Selection from crystals of space group Fm-3m by longitudinal speed of sound

The question was which of 11 crystals of space group Fm-3m has a longitudinal speed of sound of 6.08 km/s, within 0.20 km/s. The longitudinal speed of sound was calculated with PBEsol in GPAW, for one candidate at a time.

For each candidate the mean nearest-neighbour distance was known beforehand from earlier calculations, as shown in the following table.

```
candidate,mean nearest-neighbour distance (Å)
Sr2NbAlO6,2.086
HfTiBr6,2.588
KYSn2O6,2.174
Cs2PtCl6,2.610
BaCa3,3.854
Rb2MnF6,2.085
Sr2SnPbO6,2.214
K2CuPCl6,2.617
Rb2WCl6,2.607
Sr2YFeO6,2.076
Ba2WMoO6,2.162
```

For crystals of space group Fm-3m, a larger mean nearest-neighbour distance has been found in earlier results to go mostly with a lower longitudinal speed of sound. The choice was guided by this. First, Sr2NbAlO6 was calculated, with a result of 7.73 km/s. The result exceeded the target, and HfTiBr6, whose mean nearest-neighbour distance was 2.588 Å, was chosen for its larger mean nearest-neighbour distance. It gave 3.94 km/s. From a straight line through the last two results, a mean nearest-neighbour distance of about 2.305 Å would be needed. Sr2SnPbO6, with 2.214 Å, is the closest of those left and gave 5.76 km/s. By a linear estimate through the last two results, the target lies at a mean nearest-neighbour distance of about 2.148 Å. Among the remaining candidates, Ba2WMoO6 is closest, at 2.162 Å, and gave 6.21 km/s. This crystal is therefore the one that was looked for, and the search was ended there.